Sought here is the pressure at which YNbO4 (P-4m2) attains a change in volume per atom of −8.409 %, within 0.300 %, as calculated with r2SCAN in VASP. For this search, the permitted settings are 5, 10, 15 and 20 GPa and no others.

At 15 GPa, the first run gives −6.793 %. With the value above the target and only one run so far, a second run at 5 GPa is needed. It yields −2.599 %. Drawing a straight line through the last two results puts the target near 18.9 GPa, so the next run is at 20 GPa. It gives −8.556 %. Since the result falls within the tolerance of the target, the search ends.